Finding the biaxial strain in the (001) plane at which Mg2SiSnN4 (I-4) has the strain normal to the plane we want

Take Mg2SiSnN4 (I-4). We change its biaxial strain in the (001) plane until the strain normal to the plane is 1.171 %, within 0.300 %. The calculations are PET-OMAD-S, done in UPET. The catch is that runs exist for -2, -1, +1 and +2 % and for nothing in between.

The first run is at -2 %. It gives 2.615 %.

The value came out too high. What we know is that a crystal that is stretched in a plane usually gets thinner across it. So -1 % is the sensible next step. It gives 1.338 %. That result falls inside the tolerance. The search ends here, with two runs in total.